## Screening crystals that contain rhenium by density of states near the Fermi level

The search is for a crystal among 12 crystals that contain rhenium whose density of states near the Fermi level is 0.42 states/eV per atom, within 0.02 states/eV per atom. Candidates are calculated one at a time with PBEsol in GPAW.

For each candidate the mean nearest-neighbour distance is already known from earlier work of this kind and appears in the table that follows.

```
candidate   structure  mean nearest-neighbour distance (Å)
AlRe3            R-3m                                 2.64
V3Re7            P3m1                                 2.67
Re2W5            C2/m                                 2.68
Sr2ScReO6       Fm-3m                                 2.12
HfVRe            Imma                                 2.73
ReW3             P2/m                                 2.71
Mg4GaRe         F-43m                                 2.81
Ca2ReWO6        Fm-3m                                 2.11
RuRe             P3m1                                 2.66
Zn4GaRe         F-43m                                 2.57
V2Ga2CoRe3        R3m                                 2.55
Mn2ReSnC       P4/mmm                                 2.13
```

The choice of candidates rests on earlier results for crystals that contain rhenium: in these, a larger mean nearest-neighbour distance usually comes with a higher density of states near the Fermi level.

ReW3 is taken first, with a result of 0.72 states/eV per atom.

Too high a result calls for a smaller mean nearest-neighbour distance. The choice falls on V2Ga2CoRe3, whose mean nearest-neighbour distance is 2.55 Å, and it gives 0.64 states/eV per atom.

By a linear estimate, a mean nearest-neighbour distance of about 2.11 Å should meet the target. Among the remaining crystals, Ca2ReWO6 lies nearest with 2.11 Å. Its result is 0.29 states/eV per atom.

This is too low, so a crystal with a larger mean nearest-neighbour distance comes next: Mn2ReSnC, with a mean nearest-neighbour distance of 2.13 Å. It gives 0.57 states/eV per atom.

To bring the value down, a crystal with a smaller mean nearest-neighbour distance is needed. Sr2ScReO6, with 2.12 Å, gives 0.42 states/eV per atom.

The value matches 0.42 states/eV per atom within the tolerance, so this is the crystal sought.